**Pressure and the lattice parameter a of V3Si (Pm-3n)**

Target: a lattice parameter a of 4.618 Å (within 0.004 Å) for V3Si (Pm-3n). The pressure is varied and each setting is calculated with PBEsol in Quantum ESPRESSO. The answer is limited to the computed settings, which are 0, 4, 8 and 12 GPa.

A first calculation at 0 GPa yields 4.648 Å. The last result is too high. As pressure usually shortens the lattice parameters, the next candidate is 4 GPa, whose run gives 4.619 Å. With this run the target of 4.618 Å is reached within the tolerance, after two runs in all.